### Finding the strain along [111] under uniaxial stress that gives AcH2 (fluorite) a chosen density

This section searches for the strain along [111] under uniaxial stress that brings the density of AcH2 (fluorite) to 7.389 g/cm³, to within 0.006 g/cm³, using r2SCAN calculations in VASP 6.6.1. The choice is limited to -2.25, -1.5, -0.75 and 0 %, since these are the only settings at which runs can be made.

At 0 %, the first run yields 7.356 g/cm³. Here the value is too low, and stretching a crystal usually lowers its density. This points to −0.75 % as the next setting, which yields 7.393 g/cm³. Since this falls within the tolerance, the search is complete after two runs.